Which of 9 crystals that contain titanium has a formation energy of -0.3430 eV/atom, within 0.0200 eV/atom? The formation energy is calculated with PBE in the unnamed code, one candidate at a time. The candidates and their mean nearest-neighbour distances, known from earlier runs:

| candidate | structure | mean nearest-neighbour distance (Å) |
|---|---|---|
| Ti3Co2Si3 | Cmcm | 2.369 |
| TiNb | CsCl type | 2.829 |
| Ti3Al8 | C2/m | 2.732 |
| Ti2AlC | P6_3/mmc | 2.305 |
| Ti6GaPb | P-6m2 | 2.890 |
| HfTiV2Si8 | Cm | 2.498 |
| TiO2 | fluorite | 2.091 |
| Ti2GaCuS6 | P4/mmm | 2.535 |
| HfTiSi4 | Amm2 | 2.538 |

For crystals that contain titanium, a larger mean nearest-neighbour distance has mostly gone with a higher formation energy in earlier results. This guides the choice here.

Started with Ti6GaPb. Its formation energy comes out at -0.1658 eV/atom.

That is above the target. Moved to a smaller mean nearest-neighbour distance with TiNb, at 2.829 Å. Result: 0.0771 eV/atom.

This went the wrong way. TiNb does not follow the rule, so there is more to it than the mean nearest-neighbour distance. Search continues. Since the last result is too high, tried Ti3Al8 (a smaller mean nearest-neighbour distance, 2.732 Å) and got -0.3486 eV/atom.

This is the crystal sought (target -0.3430 eV/atom). Search stopped after three runs.